# Selecting from crystals of three elements by density

Among 14 crystals of three elements, we look for a density of 6.14 g/cm³, within 0.20 g/cm³. The density of each candidate is calculated in turn, with PBE in Quantum ESPRESSO.

Here are the candidates together with their known mean atomic mass.

```
candidate  structure  mean atomic mass (u)
Zr3Ti2N5        C2/m                  43.9
Tl5ICl4       P4/mmm                 129.1
Fe3RhN         Pm-3m                  56.9
Al2CuAg         P2/m                  56.3
Al3As2N        I-4m2                  40.8
AlBAs2         P-4m2                  46.9
NiCuSn2         Pnnm                  89.9
MgHgS2           R3m                  72.3
In3Ni2Au        Cmmm                 109.8
BC2N          P222_1                  12.2
Ga3SbP2         Imm2                  65.5
HfTi4N5         Immm                  44.0
Ca2NCl         P-3m1                  32.4
TiSO            Cmmm                  32.0
```

We can use what is known about crystals of three elements. In earlier results, those with a higher mean atomic mass mostly had a higher density, and we choose the next candidate accordingly. We begin with In3Ni2Au, which gives 9.44 g/cm³. Too high. We therefore choose Fe3RhN, with a lower mean atomic mass of 56.9 u, and obtain 8.29 g/cm³. To bring the result down, we pick a crystal with a lower mean atomic mass, namely Ca2NCl at 32.4 u. The calculation gives 2.76 g/cm³. Fitting a straight line through the last two points, we aim for a mean atomic mass of about 47.4 u. That leads us to AlBAs2 (46.9 u), which gives 4.20 g/cm³. We fell short, so next comes Al2CuAg, whose mean atomic mass of 56.3 u is higher. Its result is 6.09 g/cm³. So this crystal fits the target within the tolerance, and we stop here.